For Mg2CdO3 (Immm), the density depends on the biaxial strain in the (001) plane. We look for the setting that gives 5.29 g/cm³, within 0.02 g/cm³, using PBEsol in VASP. Runs can only be made at -3, -1.5, 0, +1.5 and +3 %.

Our first run is at 0 %. It yields 5.39 g/cm³. Here the result is too high. Since stretching a crystal usually lowers its density, we can tell where to look rather than guess. The next run uses +3 %, and it yields 5.17 g/cm³.

Drawing a straight line through the last two results, we expect the target near +1.4 %. We run at +1.5 %, the closest setting available, and obtain 5.28 g/cm³. That is close enough to 5.29 g/cm³, and we can stop here.